The elastic constant C33 we want: a search through crystals that contain tantalum

Among 12 crystals that contain tantalum, I look for one with an elastic constant C33 of 268.76 GPa, within 10.00 GPa, calculating one candidate at a time with PET-OMAD-S in UPET. The formation energy of each candidate is known from earlier calculations and appears in the table below.

\begin{tabular}{lr}
\hline
candidate & formation energy (eV/atom) \\
\hline
Ta2SiC (P4/mmm) & 0.032 \\
HfTaVC2 (R3m) & -0.615 \\
Ta3Nb2VN6 (P321) & -1.290 \\
Zr2TaC3 (I4/mmm) & -0.892 \\
TaGeSnC (P3m1) & 0.641 \\
TaNb2C3 (P-3m1) & -0.651 \\
Ta2PtW (P4/mmm) & -0.280 \\
Ta2VMoC2 (P3m1) & -0.497 \\
HfTaC2 (R-3m) & -0.912 \\
TaSiC2 (I-42d) & 0.123 \\
TaW2Mo3N6 (P3m1) & -0.364 \\
TaNb4CN4 (P3m1) & -1.160 \\
\hline
\end{tabular}

I let earlier results for crystals that contain tantalum guide the choice. In those, the elastic constant C33 is mostly lower where the formation energy is higher. The first candidate is TaNb4CN4, with an elastic constant C33 of 672.29 GPa. The value is too high. Next is TaGeSnC, with a higher formation energy of 0.641 eV/atom, and it gives 250.37 GPa. Too low, so I move to a lower formation energy. TaSiC2 has 0.123 eV/atom and comes out at 264.16 GPa. That is within the tolerance, so this is the crystal the search was for.